Among 9 films with (11-20) faces, one with a surface energy of 2.075 J/m² (tolerance 0.070 J/m²) is sought. The surface energy is calculated candidate by candidate using PET-MAD-S 1.6 in UPET. The mean nearest-neighbour distance of each candidate, known from earlier calculations, is listed below.

| candidate | crystal structure | film | mean nearest-neighbour distance (Å) |
|---|---|---|---|
| Y4InAgHg2(11-20) | R-3m | 5.2 Å | 3.07 |
| CoPdO2(11-20) | R-3m | 4.2 Å | 1.87 |
| NbSiC2(11-20) | R3m | 6.4 Å | 1.89 |
| Sr2ClF3(11-20) | R3m | 6.3 Å | 2.43 |
| Pb5SeS4(11-20) | R-3m | 4.3 Å | 2.72 |
| ZnSnAs2(11-20) | P3m1 | 4.2 Å | 2.46 |
| GaIn2SbP2(11-20) | P3m1 | 4.3 Å | 2.46 |
| TaN(11-20) | WC type | 8.9 Å | 2.14 |
| Pb4SeS3(11-20) | R-3m | 10.5 Å | 2.83 |

In earlier results for films with (11-20) faces, those with a larger mean nearest-neighbour distance have mostly had a lower surface energy. This trend, which holds for films with (11-20) faces, is used to guide the choice. Starting with ZnSnAs2(11-20), the result is 0.501 J/m². As the result is too low, the search moves to a smaller mean nearest-neighbour distance, choosing CoPdO2(11-20) (1.87 Å). This gives 2.010 J/m². With this result the crystal sought has been found, and the search ends.